The task is to find, among 12 crystals of three elements, one with a formation energy of −0.28 eV/atom, give or take 0.03 eV/atom. Each candidate is calculated in turn with PBE in VASP 6.6.1.

Earlier calculations already give the mean nearest-neighbour distance of each candidate. The table below lists them.

| candidate | structure | mean nearest-neighbour distance (Å) |
|---|---|---|
| Hg2SbCl | R3m | 2.8183 |
| Na2AuAs | Cmcm | 2.7694 |
| ZrTiN2 | P2/m | 2.1921 |
| Ta5WN3 | Cm | 2.1348 |
| Pb2SbBr | P4/mmm | 3.1813 |
| EuPd2As2 | P4/mmm | 2.7171 |
| LiTaN2 | R-3m | 1.9288 |
| YAgSe2 | P3m1 | 2.7121 |
| Al6P5N | C222 | 2.2072 |
| In4As3P | Amm2 | 2.6339 |
| KMgSb | P4/nmm | 3.1775 |
| Cu2HgI4 | I-42m | 2.6721 |

The choice of candidates draws on a trend seen in crystals of three elements. There, a larger mean nearest-neighbour distance mostly goes with a higher formation energy.

We start with Cu2HgI4. The calculation gives −0.34 eV/atom. The result is too low. The next pick is YAgSe2, with a larger mean nearest-neighbour distance of 2.7121 Å. It returns −1.08 eV/atom. With YAgSe2, the value went the wrong way. The mean nearest-neighbour distance clearly does not tell the whole story. We continue. A larger mean nearest-neighbour distance is needed, and Pb2SbBr (3.1813 Å) is calculated next, returning −0.28 eV/atom. This crystal is the one the search was looking for.